Tuning the maximum zone-centre phonon frequency without LO shift of ZrTiO4 (Cmmm) by biaxial strain in the (100) plane

At which biaxial strain in the (100) plane does the maximum zone-centre phonon frequency without LO shift of ZrTiO4 (Cmmm) come to 789.5 cm⁻¹, within 2.0 cm⁻¹? We answer this with PBE calculations in VASP. Calculations are available only at -1.6, -0.8, 0, +0.8 and +1.6 %.

A first run at −0.8 % returns 774.4 cm⁻¹. Since the result falls short of the target and the direction of change is not yet known, a second run follows at +0.8 %, yielding 750.0 cm⁻¹. A straight line through the two most recent points meets the target near −1.79 %. The run at −1.6 %, the nearest possible setting, yields 790.2 cm⁻¹. The target of 789.5 cm⁻¹ is thus met within the tolerance, and the search stops here.